## Screening crystals that contain tungsten for a given mean nearest-neighbour distance

Which of 10 crystals that contain tungsten has a mean nearest-neighbour distance of 2.161 Å, within 0.030 Å? We answer this by calculating the mean nearest-neighbour distance of one candidate after another with PET-OMat-S in UPET 0.3.1. The candidates and their known mean atomic mass are as follows.

```
candidate  structure  mean atomic mass (u)
Mn3Pt2W3       P-6m2                 138.3
VWN2            Imm2                  65.7
TaNbW2C3         R3m                  96.8
Ta3W5           Pmmm                 182.8
TiW               R3                 115.9
TiVWC2           R3m                  61.3
NbW8          I4/mmm                 173.7
IrRuWMo         Pmmm                 143.3
TaW2Mo          Ama2                 161.1
TaW2C3         P-6m2                  97.4
```

For crystals that contain tungsten, earlier results indicate that the mean nearest-neighbour distance is mostly larger where the mean atomic mass is higher. This trend guides the search.

The calculation begins with TiW and yields 2.599 Å.

Since the result exceeds the target, the next candidate has a lower mean atomic mass. This is TiVWC2 (61.3 u), which gives 2.099 Å.

A straight line through the two most recent results meets the target at a mean atomic mass near 68.1 u. The nearest remaining candidate, VWN2 with 65.7 u, gives 2.126 Å.

To raise the result, we select TaNbW2C3, with a higher mean atomic mass of 96.8 u. Its value is 2.174 Å.

This crystal meets the target, and no further candidates are examined.